### Ta2O5 (Cmmm): strain along [100] under uniaxial stress required for a given density

For Ta2O5 (Cmmm), which strain along [100] under uniaxial stress gives a density of 7.582 g/cm³ within 0.004 g/cm³? Calculations with PET-MAD-S 1.6+D3(BJ) in UPET decide. Given: calculations can be carried out at -0.8, 0, +0.8 and +1.6 % and at no intermediate or further setting.

Starting at 0 %: 7.640 g/cm³. The value so far is too high. Since stretching a crystal usually lowers its density, the next setting is +0.8 %, on the side this indicates. It gives 7.612 g/cm³. A straight line through the last two runs reaches the target at about +1.66 %. The nearest available setting is +1.6 %, which gives 7.584 g/cm³. This is close enough to the target, and the search ends here after three runs.